Which share of Cr replaced by Ti brings the mean nearest-neighbour distance of CrMoN2 (P-3m1) to 2.105 Å, give or take 0.003 Å? Runs with MACE-MPA-0 in MACE 0.3.16 settle it. The available runs cover 0, 33.3, 66.7 and 100 % and nothing in between.

At 66.7 %, the first calculation yields 2.123 Å. The value is above the target. One point gives no direction, so we try 0 % next and get 2.089 Å.

A straight line through the last two runs reaches the target at about 31 %. The nearest available setting is 33.3 %, which gives 2.103 Å. This lies close enough to the target to end the search.